Using Quantum ESPRESSO with PBEsol, we search for the strain along [1-100] under uniaxial stress at which CuIr (WC type) has a volume per atom of 12.986 Å³, to within 0.007 Å³. Runs can be done at -2.25, -1.5, -0.75 and 0 %, but not at any setting in between or beyond.

A first calculation at -1.5 % yields 12.934 Å³. Physics helps here: stretching a crystal usually gives it more volume. As the current value is too low, we move to -0.75 %. The result is 12.968 Å³.

The direction was right, but the step fell short. Continuing to 0 % gives 13.003 Å³. The search ends without a match. The neighbouring settings -0.75 % and 0 % give results on either side of 12.986 Å³, and neither falls within the tolerance. Closest is 0 %, at 13.003 Å³. Drawing a straight line between them puts the target at roughly -0.36 %.

Here is the full list of runs, kept in the order in which we made them.

| strain (%) | volume per atom (Å³) |
|---|---|
| -1.5 | 12.934 |
| -0.75 | 12.968 |
| 0 | 13.003 |